We search for the pressure that brings the lattice parameter a of Ir (hcp) to 2.673 Å ± 0.002 Å, using LDA in SIESTA 5.4.2. No settings other than 0, 5, 10, 15 and 20 GPa can be run.

A first calculation at 0 GPa returns 2.707 Å. Because pressure usually shortens the lattice parameters, a value that is too high points to 5 GPa as the next setting. That run gives 2.694 Å. A linear estimate from the last two points gives about 13.1 GPa. The closest setting available, 15 GPa, gives 2.674 Å. This meets the target within the tolerance, which ends the search.

For reference, the full sequence of runs is tabulated below.

| pressure (GPa) | a (Å) |
|---|---|
| 0 | 2.707 |
| 5 | 2.694 |
| 15 | 2.674 |